Among 16 point defects in crystals that contain carbon, we look for a defect formation energy of 2.4 eV, within 0.2 eV. One candidate at a time, PBEsol calculations in GPAW give the defect formation energy.

The following table gives the outward shift of the neighbours of the candidates, taken from earlier calculations.

```
candidate,crystal structure,defect,mean outward shift of neighbours (Å)
Ta2NbC3,P-3m1,"Nb vacancy, cell of 23 atoms",0.0
Si5SnC6,P3m1,"Si vacancy (site 2 of 5), cell of 47 atoms",0.3
TiTaC,P3m1,"C vacancy, cell of 26 atoms",0.1
SiSnC2,P3m1,"C vacancy (next to 3 Si and 1 Sn), cell of 35 atoms",0.0
SrHfB2C2,P-3m1,"Sr vacancy, cell of 23 atoms",0.0
Si3Ge2C,P3m1,"C vacancy, cell of 23 atoms",-1.3
TaNbW2C4,P3m1,"W vacancy (site 1 of 2), cell of 31 atoms",0.0
GeSiC2,P3m1,"C vacancy (next to 4 Ge), cell of 31 atoms",0.0
Si5GeC2,Amm2,"Ge vacancy, cell of 31 atoms",-0.3
TiSiC2,P6_3mc,"Si-on-C antisite (next to 3 Si and 1 Ti), cell of 32 atoms",0.3
Si5Ge2C,Pmm2,"Si vacancy (site 2 of 3), cell of 31 atoms",-0.3
Si4GeSn2C5,P3m1,"Sn vacancy (site 2 of 2), cell of 35 atoms",0.1
Si5GeSnC5,Cm,"C vacancy (site 3 of 3), cell of 35 atoms",0.1
Si2GeC,P3m1,"C vacancy, +2% biaxial strain in the (0001) plane, cell of 35 atoms",-0.2
SiGe2C,P-4m2,"C-on-Si antisite, cell of 32 atoms",-0.3
Si7Sn2C,Cm,"C-on-Sn antisite (site 1 of 2), cell of 30 atoms",-0.5
```

Earlier results for point defects in crystals that contain carbon show that those with a larger outward shift of the neighbours mostly have a higher defect formation energy. We use this to guide the choice. We begin with the Ge vacancy in Si5GeC2 and obtain a defect formation energy of -0.4 eV. This is too low, so we move to a crystal with a larger outward shift of the neighbours: the C vacancy in TiTaC, with 0.1 Å. It gives 2.4 eV. This crystal meets the target of 2.4 eV, so the search ends after two runs.